To find a lattice parameter a of 3.405 Å within 0.010 Å among 8 crystals of space group I4/mmm that contain gold, the candidates are calculated one by one with r2SCAN+rVV10 in VASP 6.6.1.

The candidates and their known mean atomic mass are listed in the table below.

```
candidate  mean atomic mass (u)
TaAu2                    191.63
YAu2                     160.95
NbAu2                    162.28
HfAu2                    190.81
Hf2Au                    184.65
ZrAu2                    161.72
AuPt2                    195.71
Au                       196.97
```

Within crystals of space group I4/mmm that contain gold, earlier results link a higher mean atomic mass to a smaller value of lattice parameter a in most cases. The candidates are chosen accordingly. Starting with AuPt2, the lattice parameter a is found to be 2.809 Å. To raise the value, the next candidate is YAu2, with a lower mean atomic mass of 160.95 u. Its result is 3.708 Å. The result lies above the target. The search therefore moves to HfAu2, whose mean atomic mass is higher at 190.81 u, and obtains 3.536 Å. To bring the value down, the next candidate is TaAu2, with a higher mean atomic mass of 191.63 u. Its result is 3.405 Å. This crystal fulfils the condition, which concludes the search.